We look for the pressure that brings the volume per atom of TiNbO4 (P-4m2) to 10.19 Å³, within 0.03 Å³, using PET-OMat-S calculations in UPET 0.3.1. Only the settings 0, 2.5, 5 and 7.5 GPa are available for calculation.

At 7.5 GPa, the calculation returns 10.14 Å³. The current value is too low. It is known that pressure lowers the volume per atom, so the search shifts to 2.5 GPa and finds 10.40 Å³.

The results at 2.5 GPa and 7.5 GPa enclose the target. At 5 GPa, between the two, the value is 10.27 Å³. No setting meets the target. The neighbours 5 GPa and 7.5 GPa bracket 10.19 Å³, but both miss it by more than the tolerance allows. Of the two, 7.5 GPa comes closest with 10.14 Å³, and a straight line between them crosses the target near 6.5 GPa.